For MoS2 (single layer), which biaxial strain in its plane gives a mean nearest-neighbour distance of 2.3895 Å? Within 0.0004 Å is close enough. Calculations with LDA in CP2K 2026.2 will tell. Only a fixed set of settings is allowed: -1, -0.5, 0, +0.5 and +1 %.

A first calculation at 0 % gives 2.3919 Å. The current value is too high. It is known that stretching a crystal usually moves its atoms apart. This points towards −1 %, which gives 2.3875 Å. A straight line through the last two runs reaches the target at about −0.55 %. The nearest setting available is −0.5 %. It gives 2.3896 Å. This meets the target of 2.3895 Å. We stop here.